The task is to find which of 12 films that contain scandium has an ionisation energy of 4.751 eV, within 0.100 eV. We calculate the ionisation energy one candidate at a time with PBEsol in Quantum ESPRESSO. Earlier calculations give the band gap of each candidate, as listed below.

```
candidate	crystal structure	film	band gap (eV)
Y2ScAlN4(11-20)	–	8 Å, Al at the surface	1.50
ScZnAlO4(11-20)	R3m	8.0 Å	3.07
ScAlInN3(11-20)	P3m1	6.2 Å	0.33
Sc2GeTe2Se2(100)	Imm2	5.6 Å	0.53
Sc2Si2O7(110)	C2/m	15.2 Å	4.11
CuScO2(11-20)	P6_3/mmc	6.4 Å	2.28
YSc2N3(110)	I4/mmm	4.6 Å	0.28
Sc2BiBrO4(101)	P4/mmm	10.8 Å	2.67
ScInN2(010)	Pna2_1	3.5 Å	1.77
ScGa2InO6(10-10)	P-3m1	8.6 Å	1.87
Sc2AlGaN4(11-20)	P3m1	8.3 Å	2.12
ScAl3N4(11-20)	P3m1	4.8 Å	1.94
```

Earlier results show a trend within films that contain scandium. A larger band gap mostly comes with a higher ionisation energy, which points to the next candidate.

We start with ScInN2(010), which gives 4.544 eV. That is too low, so the next candidate has a larger band gap: ScAl3N4(11-20), at 1.94 eV. It gives 4.825 eV. The result lies within the tolerance, so this is the crystal we look for, found after two runs.